The task is to determine the biaxial strain in the (0001) plane at which the mean nearest-neighbour distance of WSiC2 (P3m1) reaches 1.9280 Å, within 0.0010 Å. This is addressed by calculations with PBE in VASP. Only the following settings can be evaluated: -3, -2, -1 and 0 %.

An initial run is made at 0 % and gives 1.9351 Å.
At this stage the result is too high. It is known that stretching a crystal usually moves its atoms apart. The search therefore moves to -1 %, where the value is 1.9278 Å.
The result is close enough to the target, and the search stops after two runs.